ZnTe (zinc blende): reaching a target mean nearest-neighbour distance by varying the pressure

Search for ZnTe (zinc blende): at what pressure is the mean nearest-neighbour distance equal to 2.604 Å, within 0.002 Å? Each run is a PBEsol calculation in GPAW. Runs are available only at 0, 0.5, 1, 1.5 and 2 GPa.

The search starts at 0 GPa. The result is 2.621 Å. Current value: too high. It is known that pressure usually brings the atoms closer together. That points to 0.5 GPa, which gives 2.613 Å.

By a straight line through the last two results, the target lies near 1.06 GPa. So the next run is at 1 GPa. It gives 2.605 Å. That is close enough to 2.604 Å. Search done after three runs.